## Search over the biaxial strain in the (010) plane for a target volume per atom of MgZnO2 (Cm)

At which biaxial strain in the (010) plane does the volume per atom of MgZnO2 (Cm) come to 12.43 Å³, within 0.01 Å³? This is determined with SevenNet-0 in SevenNet. Calculations are available for -1, -0.5, 0, +0.5 and +1 % only.

The search is started at 0 %, which gives 12.31 Å³. So far the value is too low. +1 % is tried next, since stretching a crystal usually gives it more volume. It gives 12.44 Å³. This is within the tolerance, and the search is ended.